### Locating a crystal with a specified band gap among crystals of three elements

This search aimed to find, among 9 crystals of three elements, one whose band gap came within 0.100 eV of 0.686 eV. Each candidate was calculated in turn with PBE+D3 using SIESTA.

The mean atomic mass of each candidate was already known and is listed in the following table.

| candidate | mean atomic mass (u) |
|---|---|
| InAlN2 (Cm) | 42 |
| LiNO3 (R-3c) | 14 |
| GaInSb2 (R3m) | 107 |
| GaInN2 (P3m1) | 53 |
| BaSrO4 (P4/mmm) | 48 |
| LiH2N (Pccn) | 6 |
| Mg2SiO4 (P-3m1) | 20 |
| ZnCd3P8 (C222) | 54 |
| In3As2P (P3m1) | 88 |

In selecting candidates, I relied on the trend found earlier for crystals of three elements: those with a higher mean atomic mass mostly showed a smaller band gap. First, LiH2N was calculated, with a result of 3.144 eV. The value exceeded the target, and ZnCd3P8, whose mean atomic mass of 54 u was higher, was calculated next. It gave 0.667 eV. It was thus the crystal the search had aimed at, and no further candidates were examined.